The following question is considered: which of 10 crystals of space group C2/m has a volume per atom of 13.898 Å³, within 0.400 Å³? The volume per atom is obtained with PBEsol in VASP, one candidate after another.

Values of the mean atomic mass, known beforehand for every candidate, are collected in the following table.

| candidate | mean atomic mass (u) |
|---|---|
| Al4Ag3 | 61.6 |
| Mg2VO3 | 24.6 |
| Co3NiSi8 | 38.3 |
| SnO2 | 50.2 |
| Al2W3 | 121.1 |
| Co2Rh | 73.6 |
| Zr2NbTe6 | 115.7 |
| Al4GeO8 | 23.7 |
| Bi4AsIO4 | 110.2 |
| Li3ZnCo2O6 | 25.0 |

The choice is guided by a trend seen in earlier results for crystals of space group C2/m: among them, a higher mean atomic mass mostly goes with a larger volume per atom.

The search begins with Li3ZnCo2O6, and its volume per atom is found to be 8.310 Å³. The value is too low. The next candidate is therefore Al4Ag3, whose mean atomic mass is higher, at 61.6 u, and for which 16.204 Å³ is obtained. A straight line through the last two points meets the target at a mean atomic mass of about 50.9 u. The candidate nearest to this among those left is SnO2 (50.2 u), which gives 14.156 Å³. This crystal meets the target of 13.898 Å³ within the tolerance and is thus the one that was sought. The search required three runs.